At what pressure does HfTiO4 (I-4m2) reach a volume per atom of 11.549 Å³, to within 0.040 Å³? Calculations with PET-OMAD-S+D3(BJ) in UPET can settle this. You can't pick an arbitrary value here. Runs are possible only at 0, 5, 10 and 15 GPa.

I started at 0 GPa, which gives 12.401 Å³. The value so far is too high. Since pressure lowers the volume per atom, the next setting to try is 5 GPa, and that gives 12.088 Å³.

Drawing a straight line through the last two points puts the target near 13.6 GPa. The closest setting I can use is 15 GPa, and it gives 11.530 Å³. That is within the tolerance, so the search stops here.